**A crystal with a chosen work function among films that contain carbon**

Aim: find which of 11 films that contain carbon has a work function of 4.48 eV, within 0.06 eV. The work function is calculated with PBE in Quantum ESPRESSO, one candidate at a time. The mean nearest-neighbour distance of every candidate is known from earlier calculations:

| candidate | crystal structure | film | mean nearest-neighbour distance (Å) |
|---|---|---|---|
| Zr2CS(11-20) | P6_3/mmc | 6.8 Å | 2.3231 |
| Zr2CO(10-10) | R-3m | 5.7 Å | 2.1259 |
| MoSiC2(11-20) | R3m | 9.3 Å | 1.9031 |
| TaSiC2(10-10) | P6_3mc | 5.6 Å | 1.8922 |
| Si2GeC5(010) | Cm | 7.5 Å | 1.6816 |
| YNi2B2C(100) | I4/mmm | 3.5 Å | 1.8077 |
| Ti2CN(10-10) | R-3m | 5.2 Å | 1.9535 |
| TiNb3C2(10-10) | – | 11 Å, Ti at the surface | 2.1509 |
| Zr3Ti2C5(001) | – | 12 Å, Ti at the surface | 2.2039 |
| ZrHfC2(11-20) | R-3m | 8.3 Å | 2.2550 |
| Ti4C3N(11-20) | R-3m | 4.6 Å | 2.1040 |

The choice uses a trend seen before in films that contain carbon. Crystals of this kind with a larger mean nearest-neighbour distance mostly have a smaller work function.

The search starts with Zr3Ti2C5(001). Result: 4.85 eV. Too high. So the next candidate has a larger mean nearest-neighbour distance. This is Zr2CS(11-20), at 2.3231 Å. Result: 3.35 eV. A straight line through the last two results puts the target at a mean nearest-neighbour distance of about 2.2333 Å. Of the candidates left, ZrHfC2(11-20) comes nearest with 2.2550 Å, and it gives 3.65 eV. Search ended. Based on the results so far and the search rule, the wanted crystal should have a mean nearest-neighbour distance between 2.2039 Å and 2.2550 Å. No untried candidate lies in this range. The closest result was that of Zr3Ti2C5(001), with 4.85 eV.